Suppose we need LaYHf2O7 (Imma) with an in-plane stress of -1.69 GPa, within 0.30 GPa. Which biaxial strain in the (100) plane achieves this? Calculations with SevenNet-l3i5 in SevenNet will tell. Calculations are available only at the following settings: -1, -0.5, +0.5 and +1 %.

At -1 %, the first result is -3.24 GPa.
Physics tells us that more stretching needs more tensile stress. With the current value too low, the search moves to +0.5 %, which gives 1.53 GPa.
The linear estimate from the last two runs is about -0.51 %. Taking the nearest setting, -0.5 %, we find -1.62 GPa.
This is within the tolerance, so the search ends.